This part of the report searches for the share of S replaced by Se that gives CaS (rock salt) a density of 3.36 g/cm³, within 0.06 g/cm³, based on calculations with PBEsol in VASP. Only the settings 0, 25, 50, 75 and 100 % were available for the runs.

At 25 %, the first calculation gives 3.01 g/cm³.

This is too low, and one run alone does not show which way to go, so a second run was made at 75 %, which gives 3.62 g/cm³.

A straight line through the last two runs reaches the target at about 54 %, so the next run was made at the nearest available setting, 50 %, which gives 3.32 g/cm³.

Finally, 50 % gives 3.32 g/cm³, meeting the target of 3.36 g/cm³ after three runs.

All the runs discussed so far are summarised below in the sequence in which they were performed.

| share replaced (%) | density (g/cm³) |
|---|---|
| 25 | 3.01 |
| 75 | 3.62 |
| 50 | 3.32 |